We searched for the share of Si replaced by Sn that brings the mean nearest-neighbour distance of Si3N4 (P6_3/m) to 1.7395 Å within 0.0030 Å, using PET-MAD-S 1.6 in UPET 0.3.1. Runs are available only at 0, 16.7, 66.7, 83.3 and 100 %.

First result: 1.9501 Å, at 83.3 %. That is too high, and one run does not show which way to go, so a second run follows at 16.7 %. It gives 1.7487 Å. The step helped but fell short. A run further on, at 0 %, gives 1.7318 Å. No setting meets the target. 0 % and 16.7 % are neighbouring settings whose results bracket 1.7395 Å, but neither is within tolerance. The closest is 0 %, with 1.7318 Å, and a straight line between the two reaches the target at about 8 %.

The table lists every run above in order.

```
share replaced (%)  mean nearest-neighbour distance (Å)
83.3                                             1.9501
16.7                                             1.7487
0                                                1.7318
```